Among 9 crystals of space group P4/nmm, we looked for one with a mean nearest-neighbour distance of 2.6188 Å, within 0.0300 Å. The mean nearest-neighbour distance was calculated with MACE-MPA-0 in MACE 0.3.16, candidate by candidate. We already had the mean atomic mass of all candidates. Here it is.

\begin{tabular}{lr}
\hline
candidate & mean atomic mass (u) \\
\hline
LiGdSO & 53.06 \\
NbV & 71.92 \\
MgAu & 110.64 \\
PdSi & 67.25 \\
TiCd & 80.14 \\
Li2TiSiO5 & 18.87 \\
Ca2TeSe & 71.68 \\
LiLaSO & 48.48 \\
BaSrZrTiO6 & 46.00 \\
\hline
\end{tabular}

Earlier results for crystals of space group P4/nmm showed a pattern. Those with a higher mean atomic mass mostly had a larger mean nearest-neighbour distance. This guided the choice.

1. The first candidate was LiGdSO. Its mean nearest-neighbour distance came out as 2.3451 Å.
2. The value fell short, so we moved to a higher mean atomic mass. Ca2TeSe, at 71.68 u, gave 3.0088 Å.
3. A linear estimate placed the target at a mean atomic mass of about 60.74 u. Among the remaining crystals, PdSi was closest at 67.25 u. It came out at 2.4584 Å.

The target window for mean atomic mass was set at 67.25 u to 71.68 u. It followed from the earlier results and the rule that guided the search. No candidate left untried had a mean atomic mass inside it. The nearest value was PdSi's, 2.4584 Å. The search ended there.